**Which of the antimony-doped crystals that contain phosphorus has the wanted substitution energy**

I wanted one of 13 antimony-doped crystals that contain phosphorus with a substitution energy of 0.94 eV, within 0.07 eV. The candidates were calculated one by one with PBEsol in VASP. From earlier calculations we already know the change in volume per atom of every candidate:

| candidate | crystal structure | defect | change in volume (%) |
|---|---|---|---|
| LiFeP | P4/nmm | Sb-doped, cell of 24 atoms | 3.629 |
| CdSnP2 | R3m | Sb-doped, cell of 28 atoms | 2.104 |
| Al4As3P | Amm2 | Sb-doped, cell of 32 atoms | 1.596 |
| SiP2 | Pa-3 | Sb-doped, cell of 24 atoms | 4.093 |
| LaRu2P2 | I4/mmm | Sb-doped, cell of 25 atoms | 2.464 |
| Ti2P | P-62m | Sb-doped, cell of 27 atoms | 2.971 |
| NaPN2 | I-42d | Sb-doped, cell of 32 atoms | 5.107 |
| Al2GaIn2P5 | R3m | Sb-doped, cell of 30 atoms | 1.792 |
| Be2Si2As3P | Pm | Sb-doped, cell of 32 atoms | 2.371 |
| MgCdSn2P4 | I-4 | Sb-doped, cell of 32 atoms | 2.148 |
| Ga5As4P | R3m | Sb-doped, cell of 30 atoms | 1.694 |
| Al4Ga2As5P | Cm | Sb-doped, cell of 36 atoms | 1.429 |
| In3AsP2 | Pmm2 | Sb-doped, cell of 24 atoms | 1.887 |

Earlier results for antimony-doped crystals that contain phosphorus show that a larger change in volume per atom mostly goes with a higher substitution energy, so that's a useful guide for picking the next candidate.

The first calculation is for Sb-doped MgCdSn2P4. It gives 2.29 eV.

Too high. Moving to a smaller change in volume per atom, the next candidate is Sb-doped Al4Ga2As5P (1.429 %), which gives 0.88 eV.

This crystal fits 0.94 eV, which means the search is over after two runs.